The question here is what pressure brings the volume per atom of Sr2ZrRuO6 (P4/mmm) to 12.311 Å³, to within 0.050 Å³. Calculations with r2SCAN in VASP answer it. The settings we could run are 0, 4, 8 and 16 GPa. Nothing in between was computed.

Run 1 at 0 GPa comes out at 13.302 Å³. The value so far is too high. Since pressure lowers the volume per atom, the next run goes to 8 GPa, which gives 12.741 Å³. The last two runs, joined by a straight line, hit the target at roughly 14.1 GPa. 16 GPa is the nearest setting I can use, and it gives 12.297 Å³. Good enough. The search ends here, after three runs in total.